Matching a wanted elastic constant C11 within crystals that contain scandium

Which of these 10 crystals that contain scandium has an elastic constant C11 of 118.5 GPa, within 10.0 GPa? We calculate the elastic constant C11 one candidate at a time with AM05 in SIESTA 5.4.2.

Earlier calculations provide the volume per atom for every candidate, listed in the following table.

\begin{tabular}{lr}
\hline
candidate & volume per atom (Å³) \\
\hline
Sc2GaInO6 (R-3) & 12.30 \\
Ba2ScTaO6 (P4/mmm) & 13.86 \\
ScGaN2 (R-3m) & 10.37 \\
Rb2ScInSe4 (I-42m) & 30.73 \\
Sc2SeO2 (I4/mmm) & 14.53 \\
ScAlN2 (P4/mmm) & 9.97 \\
ScAlN2 (R-3m) & 9.78 \\
ScAg (CsCl type) & 19.36 \\
KMgScN2 (P-4m2) & 19.08 \\
ScN (rock salt) & 11.20 \\
\hline
\end{tabular}

For crystals that contain scandium, earlier results point to a pattern: when the volume per atom is larger, the elastic constant C11 is mostly lower. We choose candidates with that in mind.

First up is Sc2GaInO6, which gives 274.5 GPa. Above the target, so a larger volume per atom is next: KMgScN2 with 19.08 Å³. Result: 125.4 GPa. The search stops with this crystal, since it is the one we were looking for.